Among 11 crystals that contain platinum, one with a bulk modulus of 159.2 GPa, within 6.0 GPa, is sought. Candidates are calculated one at a time with MACE-MPA-0 in MACE.

For each candidate, the formation energy from earlier calculations is as follows.

| candidate | formation energy (eV/atom) |
|---|---|
| Fe2CoNi4Pt (Pmm2) | -0.108 |
| HfPtSe2S2 (Imm2) | -0.804 |
| Co3Pt3Mo2 (Pmmm) | -0.059 |
| TiFe3NiPt (Amm2) | -0.252 |
| MnFeCoPt (P4mm) | -0.122 |
| Ti3NiPt2Ge3 (I-4m2) | -0.766 |
| Pd3Pt3Si2Ge (P-6) | -0.644 |
| SrPtTeO6 (P312) | -1.614 |
| PdPtS2 (I4_122) | -0.431 |
| CoCuPtMo9 (P4mm) | 0.093 |
| SrCaPt6O8 (Pm-3) | -1.176 |

In earlier results for crystals that contain platinum, the bulk modulus is mostly higher where the formation energy is higher. Candidates are chosen accordingly.

1. First candidate: MnFeCoPt, giving 183.1 GPa.
2. This is too high, so a crystal with a lower formation energy comes next: TiFe3NiPt, with -0.252 eV/atom. It gives 173.2 GPa.
3. A straight line through the last two points calls for a formation energy of about -0.436 eV/atom. PdPtS2, whose formation energy is -0.431 eV/atom, comes nearest and gives 107.5 GPa.

Formation energy of the wanted crystal, as inferred from the results and the search rule: between -0.431 eV/atom and -0.252 eV/atom. No untried candidate lies in this range, so the search stops here. The closest value, 173.2 GPa, belongs to TiFe3NiPt.